A value of the biaxial strain in the (0001) plane is looked for at which the effective electron mass of SiC (P6_3mc) lies within 0.008 mₑ of 0.477 mₑ. The calculations are done in SIESTA 5.4.2 with PBEsol. For the relaxation of the crystal structures, which was done before these calculations, PBE had been used. Calculations can be run only at the following settings: -3, -1.5, 0, +1.5 and +3 %.

The first run is made at 0 %, and a value of 0.495 mₑ is obtained. Here the result lies too high. To find out which way to go, a second run is needed, and it is made at +1.5 %. A value of 0.476 mₑ is obtained. The required accuracy has been reached, and the search is finished with two runs.